Question: at which thickness of a film with (11-20) faces does the band gap of ZnCd3Se4 (P3m1) reach 2.234 eV, within 0.040 eV? The answer is obtained from PBEsol calculations in Quantum ESPRESSO 7.5. Calculations are available only at 4.2, 6.3, 8.4 and 10.5 Å.

An initial calculation at 8.4 Å gives 1.638 eV. This is too low. The direction of the dependence is not yet known, so a second run is made at 10.5 Å. It gives 1.436 eV. That step went the wrong way, so the setting is changed to the other side, 4.2 Å. Result: 2.251 eV. This satisfies the tolerance for the target value 2.234 eV, and the search ends after three runs.